## Screening point defects in crystals that contain indium for a given maximum gap near the Fermi level

The question was which of these 14 point defects in crystals that contain indium reaches a maximum gap near the Fermi level of 1.497 eV, give or take 0.050 eV. I worked through them one by one with PBE in VASP. The table below lists the distance to the site's neighbours of each candidate, which I took from earlier calculations.

```
candidate    crystal structure                                             defect  mean distance to neighbours (Å)
AlGaIn2P4                  R3m                                           6.25% Te                           2.7885
Al3InSb2AsP               Pmm2                          S-doped, cell of 32 atoms                           2.5475
InAgPCl                     Cm  25% Mg, +4.5% biaxial strain in the (10-10) plane                           2.5418
InAlSb2                  P-4m2                         Ge-doped, cell of 32 atoms                           2.5895
In2S3                     R-3c                         Cd-doped, cell of 30 atoms                           2.7101
YSc2InN4                I4/mmm                         Sn-doped, cell of 32 atoms                           2.3277
Li2AlInS4                  I-4                         Ga-doped, cell of 32 atoms                           2.3179
InAlN2                    R-3m                          S-doped, cell of 28 atoms                           2.4743
Al3GaIn2N6                P31m                         Zn-doped, cell of 36 atoms                           2.0449
Al5InP6                     Cm                         Sn-doped, cell of 24 atoms                           2.6056
Sc3In2N5                  C2/m                         Sn-doped, cell of 30 atoms                           2.2697
InHF2                   P4/mmm                                            6.25% O                           2.1479
Al4InSb5                   R3m                         Sn-doped, cell of 30 atoms                           2.7074
Zn3GaInO6                  R3m                         Mg-doped, cell of 44 atoms                           2.1649
```

From what we already know about point defects in crystals that contain indium, a smaller maximum gap near the Fermi level usually comes with a larger distance to the site's neighbours. That guided the next pick.

First up was InAgPCl with 25% Mg, at 0.648 eV. That was too low. I tried Sn-doped Sc3In2N5 next, with a distance to the site's neighbours of 2.2697 Å, which is smaller, and found 1.476 eV. So this one fits, and I did not need to look further.